## Which biaxial strain in the (110) plane gives ScB12 (Fm-3m) the wanted density

At which biaxial strain in the (110) plane does the density of ScB12 (Fm-3m) come to 2.968 g/cm³, within 0.006 g/cm³? This was answered with PBEsol calculations in GPAW. Runs were possible only at -2.25, -1.5, -0.75 and 0 %.

Run 1 was made at 0 % and gave 2.899 g/cm³. The last value came out too low. As stretching a crystal usually lowers its density, the appropriate side was clear, and -1.5 % produced 2.972 g/cm³. This was within the tolerance, and the search for 2.968 g/cm³ ended after two runs. The runs, interpolated, gave about -1.418 % as the setting for exactly 2.968 g/cm³.